**A crystal with a set estimated Vickers hardness among crystals of space group Pm**

11 crystals of space group Pm are candidates. Target estimated Vickers hardness: 5.9 GPa, within 0.2 GPa. Each is calculated in turn with r2SCAN in VASP 6.6.1. Each candidate already has a calculated volume per atom, listed below.

| candidate | volume per atom (Å³) |
|---|---|
| Si7Sn | 21.69 |
| Al3GaSbAs2P | 23.73 |
| Al2In2SbAs3 | 27.14 |
| AlGaSbAs | 25.99 |
| AlGaSbP | 24.59 |
| Al4AsP3 | 21.06 |
| AlGa2BP2N2 | 13.51 |
| In4AsP3 | 26.39 |
| GaAl3As4 | 22.85 |
| SiGe | 21.39 |
| Ga4AsP3 | 20.82 |

The choice is guided by earlier results for crystals of space group Pm: where the volume per atom is larger, the estimated Vickers hardness is mostly lower.

Start with SiGe. Its estimated Vickers hardness is 9.5 GPa.

This is too high, so a crystal with a larger volume per atom is taken next: In4AsP3, whose volume per atom is 26.39 Å³. It gives 4.9 GPa.

By a straight line through the last two points, the target lies near 25.30 Å³ in volume per atom. AlGaSbAs (25.99 Å³) is nearest and gives 5.8 GPa.

This crystal meets the target of 5.9 GPa within tolerance. Search ends.